# A screen of crystals of four elements for a chosen effective hole mass

Target: an effective hole mass of 0.451 mₑ, within 0.060 mₑ, from a pool of 9 crystals of four elements. Each run covers one candidate, using PBEsol in VASP.

Earlier calculations give the minimum direct gap of each candidate, listed below.

| candidate | minimum direct gap (eV) |
|---|---|
| YScInN3 (I4mm) | 0.574 |
| GaInB2N4 (Pm) | 0.683 |
| BaTiFe2O6 (R3) | 0.722 |
| Li4YVO6 (C2) | 1.879 |
| Cd2WGeO6 (R3) | 1.504 |
| Cs2NaBiBr6 (Fm-3m) | 3.203 |
| Na3CaLuSe4 (P-43m) | 2.539 |
| Zn3In2GeO8 (Cm) | 0.945 |
| HfTiPb2O6 (P2_1/c) | 1.340 |

The choice is guided by earlier results for crystals of four elements: where the minimum direct gap is larger, the effective hole mass is mostly larger as well. Starting from Li4YVO6, the calculated effective hole mass is 1.658 mₑ. The value lies above the target. Next is YScInN3, whose minimum direct gap of 0.574 eV is smaller, and it gives 0.375 mₑ. A straight line through the last two results puts the target at a minimum direct gap of about 0.651 eV. Of the candidates left, GaInB2N4 comes nearest with 0.683 eV, and it gives 0.445 mₑ. With this result, the crystal that was looked for is found after three runs.